For Fe2CoCu (P2/m), which biaxial strain in the (001) plane brings the density of states near the Fermi level to 0.915 states/eV per atom, within 0.005 states/eV per atom? We calculate it with PBE, using GPAW 26.7.0. The available runs are at 0, +1.2, +2.4 and +3.6 % only.

The first calculation is at 0 %, and it gives 0.853 states/eV per atom.

The first run used a setting at the end of the range. Its result was too low. Only settings on one side remain. The next run uses +2.4 %. It gives 0.912 states/eV per atom.

The search ends at +2.4 % with 0.912 states/eV per atom, after two runs.